The target is a strain normal to the plane of -0.936 % for MgCdSiGeO6 (R3), within 0.200 %. The setting to vary is the biaxial strain in the (0001) plane. Each run uses r2SCAN in VASP 6.6.1. We can run the calculation at -3, -1.5, +1.5 and +3 % only.

Start at -3 %. The result is 2.113 %.

At this point the value is too high. The next setting follows from a known fact: a crystal that is stretched in a plane usually gets thinner across it. So we take -1.5 %. This gives 1.027 %.

Draw a straight line through the last two results. It meets the target near +1.2 %. So the next run is at +1.5 %, which gives -0.957 %.

The value lies within the tolerance, so we stop.